The question here is at which biaxial strain in the (001) plane the mean nearest-neighbour distance of GaAl3N4 (P-43m) reaches 1.901 Å, within 0.001 Å. We answer it with PBEsol calculations in VASP. Runs can be done at -3, -2, -1 and 0 %, but not at any setting in between or beyond.

We start at −3 % and get 1.884 Å. Physics helps here: stretching a crystal usually moves its atoms apart. As the current value is too low, we move to −2 %. The result is 1.890 Å. From a straight line through the two latest results, the target should be reached at about −0.2 %. Running at 0 %, the nearest option, gives 1.902 Å. That meets the target of 1.901 Å. The search is complete after three runs.